Here the task is to find, among 9 crystals with the rutile structure, a crystal with an elastic constant C33 of 408.6 GPa, within 7.0 GPa. The elastic constant C33 is calculated in MACE 0.3.16 with MACE-MPA-0, candidate by candidate. Earlier calculations give the mean nearest-neighbour distance of each candidate, as listed below.

```
candidate,mean nearest-neighbour distance (Å)
GeO2,1.8992
SnO2,2.0861
RuO2,1.9775
SiO2,1.7791
IrO2,1.9823
Ti2N,2.0717
Zr2N,2.2721
V2N,1.9616
MgF2,2.0201
```

Previous results for crystals with the rutile structure show mean nearest-neighbour distance and elastic constant C33 mostly moving in opposite directions, those with a larger mean nearest-neighbour distance having a lower elastic constant C33. This guides the selection.

1. MgF2 is taken first, with a result of 186.0 GPa.
2. Too low a result calls for a smaller mean nearest-neighbour distance. The choice falls on SiO2, whose mean nearest-neighbour distance is 1.7791 Å, and it gives 682.5 GPa.
3. A straight line through the last two results suggests a mean nearest-neighbour distance near 1.9121 Å. GeO2, at 1.8992 Å, is the nearest remaining candidate and yields 474.8 GPa.
4. By a linear estimate, a mean nearest-neighbour distance of about 1.9375 Å should meet the target. Among the remaining crystals, V2N lies nearest with 1.9616 Å. Its result is 409.6 GPa.

It is thus the crystal that was looked for.